### Films with (11-20) faces with a given surface energy

The surface energy of 15 films with (11-20) faces is calculated one by one with PBEsol in VASP 6.6.1 until one comes to 0.86 J/m² within 0.10 J/m².

Earlier calculations provide the mean nearest-neighbour distance for all candidates, as shown here.

```
candidate            crystal structure    film  mean nearest-neighbour distance (Å)
InAuSb2(11-20)                    P3m1   6.4 Å                               2.6791
Al3P2N(11-20)                     P3m1   5.4 Å                               2.0937
InAuTe2(11-20)                    P3m1   4.5 Å                               2.6701
V2SiC(11-20)                      R-3m   4.3 Å                               2.0581
RbGdSe2(11-20)                    R-3m   4.2 Å                               2.9002
CdHg2Se3(11-20)                   P3m1   4.3 Å                               2.5721
VWCN(11-20)                        R3m   6.0 Å                               1.9411
CuAgBr2(11-20)                     R3m   4.1 Å                               2.3956
Cd5Te4S(11-20)                     R3m   4.5 Å                               2.6580
AlBSb2(11-20)                      R3m   6.0 Å                               2.2472
ZnS(11-20)                    wurtzite   9.5 Å                               2.2769
Al3Ga2Sb2As3(11-20)                R3m   8.3 Å                               2.5077
BN(11-20)                     wurtzite   6.4 Å                               1.4907
ZnHgTeSe(11-20)                   P3m1  12.9 Å                               2.5154
AlCu(11-20)                       R-3m   8.2 Å                               2.5370
```

Earlier results for films with (11-20) faces show that those with a larger mean nearest-neighbour distance mostly have a lower surface energy. This trend guides the choice of candidates, and it applies only to films with (11-20) faces.

The search begins with InAuTe2(11-20), whose surface energy comes out at 0.17 J/m². Too low: the search moves to a smaller mean nearest-neighbour distance, choosing CuAgBr2(11-20) (2.3956 Å). The result is 0.10 J/m². CuAgBr2(11-20) does not follow the rule of thumb, and the mean nearest-neighbour distance evidently is not all that matters. The search goes on. The next candidate, Al3P2N(11-20), has a smaller mean nearest-neighbour distance of 2.0937 Å and gives 0.80 J/m². This crystal is the one that was looked for. No further candidates are checked.